For PtS (P4_2/mmc), the question is which strain along [001] under uniaxial stress gives a mean nearest-neighbour distance of 2.3175 Å, with a tolerance of 0.0008 Å. The runs use PET-OMAD-S in UPET. Calculations are available only at -1.5, 0, +1.5 and +3 %.

The search begins at 0 %, which gives 2.3054 Å. The value found up to this point is too low. Stretching a crystal usually moves its atoms apart, so the search moves to +3 %, where the result is 2.3171 Å. Since the value is now within the tolerance, no further runs are needed. The search took two runs in all.